The task is to find the biaxial strain in the (0001) plane at which AlInAsP (P3m1) has a volume per atom of 24.809 Å³, to within 0.090 Å³. The answer is sought through PBEsol calculations in VASP 6.6.1. Runs can be performed only at -1.2, 0, +1.2 and +2.4 %.

Starting at +1.2 %, one obtains 24.542 Å³.

The last value was too low, and stretching a crystal usually gives it more volume. Accordingly, +2.4 % is tried next and yields 24.983 Å³.

The target of 24.809 Å³ lies between the results for +1.2 % and +2.4 %, which are neighbouring settings, but neither falls within the tolerance. The closer of the two is +2.4 %, at 24.983 Å³. A linear interpolation between them reaches the target at about +1.9 %.